At which shear strain between [100] and [010] does the minimum direct gap of Ga3AlAs4 (Amm2) come to 1.22 eV, within 0.01 eV? We answer this with HSE06 runs in PySCF. We take structures that were relaxed beforehand with PBEsol, not with the method of these calculations. We can run the calculations only at 0, +2.25, +4.5 and +6.75 %.

The run at 0 % gives 1.35 eV. The first run sits at an end of the available settings and comes out too high. That leaves settings on one side only. Next is +4.5 %, which gives 1.22 eV. This is within the tolerance, so the search stops here.